At which biaxial strain in the (0001) plane does the mean nearest-neighbour distance of ZnS (P6_3mc) reach 2.341 Å, within 0.002 Å? Calculations with PBE in VASP are used to answer this. Calculations are available at -1.6, -0.8, 0, +0.8 and +1.6 % and at no other settings.

We begin at +0.8 %, where the calculation yields 2.361 Å. It is known that stretching a crystal usually moves its atoms apart. Given a value that is too high, the search turns to −0.8 %, where the result is 2.347 Å. A linear estimate from the last two results puts the target near −1.49 %. The closest setting that can be used is −1.6 %, where the result is 2.337 Å. No available setting meets the target of 2.341 Å within the tolerance. It lies between the results for −1.6 % and −0.8 %, which are neighbours, and the nearer one is −1.6 %, giving 2.337 Å. Joining the two results by a straight line gives about −1.28 %.